The aim is to find the strain along [0001] under uniaxial stress at which the band gap of Zn2TeSe (R3m) reaches 0.36 eV, within 0.01 eV. Calculations with PBEsol in VASP answer this. Each calculation must use one of the settings 0, +1, +2 and +3 %. Settings outside this list are not available.

The search begins at 0 %, which gives 0.51 eV. The first run was made at an extreme setting. Its result was too high. This left only the settings on one side as candidates. The next choice was +2 %, which gave 0.41 eV. A linear estimate puts the target at roughly +3.0 %. The nearest setting, +3 %, gives 0.36 eV. With this result, the target of 0.36 eV is met within the tolerance. The search is complete.